The aim is to find which of 10 crystals that contain gallium has a formation energy of -0.8953 eV/atom, within 0.0300 eV/atom. The formation energy is calculated with PET-OMAD-S in UPET, one candidate at a time.

The table lists the volume per atom of the candidates, taken from earlier calculations.

```
candidate         volume per atom (Å³)
YAl4GaN6 (P3m1)                 11.719
GaInSe2 (P4/mmm)                22.469
AlGaCu2S4 (I-4)                 18.153
GaIn2Se3 (P-3m1)                23.275
GaB2SbN2 (P3m1)                 11.681
AlGa2In3As6 (Cm)                25.434
GaAlAs2 (P-4m2)                 22.836
Ga2In4AsP5 (Pm)                 23.977
AlGa3InAs5 (Cm)                 23.792
Al4GaSb4As (Cm)                 27.726
```

The choice is guided by earlier results for crystals that contain gallium: where the volume per atom is larger, the formation energy is mostly higher as well. We start with AlGa2In3As6, which gives -0.2548 eV/atom. Too high, so we move to a smaller volume per atom: AlGaCu2S4, with 18.153 Å³, gives -0.7261 eV/atom. Since the value exceeds the target, YAl4GaN6 follows, with a smaller volume per atom (11.719 Å³) and a result of -1.2417 eV/atom. Of the values computed in three runs, the one for AlGaCu2S4 (-0.7261 eV/atom) came closest. By those results and the search rule, the wanted crystal should have a volume per atom between 11.719 Å³ and 18.153 Å³. No untried candidate falls there, so the search ends without a result.